Goal: find one of 9 tungsten vacancies with a defect formation energy of 4.94 eV, within 0.06 eV. Candidates are calculated one by one with r2SCAN+rVV10 in VASP.

For each candidate, the outward shift of the neighbours is known from earlier calculations. The table shows these values.

| candidate | crystal structure | defect | mean outward shift of neighbours (Å) |
|---|---|---|---|
| WTe2 | P6_3/mmc | W vacancy, cell of 23 atoms | -0.04 |
| W4TeSe7 | P3m1 | W vacancy (site 3 of 4), cell of 35 atoms | 0.03 |
| NbW2SnS8 | P-6m2 | W vacancy, cell of 35 atoms | 0.09 |
| NbW3Se8 | Pmm2 | W vacancy (site 3 of 3), cell of 23 atoms | 0.05 |
| W2TeSe3 | P3m1 | W vacancy (site 3 of 4), cell of 35 atoms | -0.04 |
| WSeS | P-6m2 | W vacancy (next to 6 Se), cell of 23 atoms | -0.02 |
| WTeS | P-6m2 | W vacancy (next to 6 S), cell of 35 atoms | 0.20 |
| NbW2MoSe8 | Pmm2 | W vacancy (site 2 of 2), cell of 23 atoms | 0.01 |
| W2Te2SeS | P3m1 | W vacancy (next to 3 S and 3 Se), cell of 23 atoms | 0.05 |

The search relies on a rule for tungsten vacancies. From earlier results, those with a larger outward shift of the neighbours mostly show a higher defect formation energy.

The search begins with the W vacancy in W4TeSe7, which gives 5.06 eV.

Above the target, so we move to a smaller outward shift of the neighbours. The W vacancy in NbW2MoSe8 has 0.01 Å and gives 5.07 eV.

The result for the W vacancy in NbW2MoSe8 does not follow the rule of thumb. So outward shift of the neighbours does not explain everything. The search continues. To bring the result down toward the target, we choose a smaller outward shift of the neighbours: the W vacancy in WSeS with -0.02 Å, giving 4.98 eV.

This crystal meets the target of 4.94 eV. The search ends here.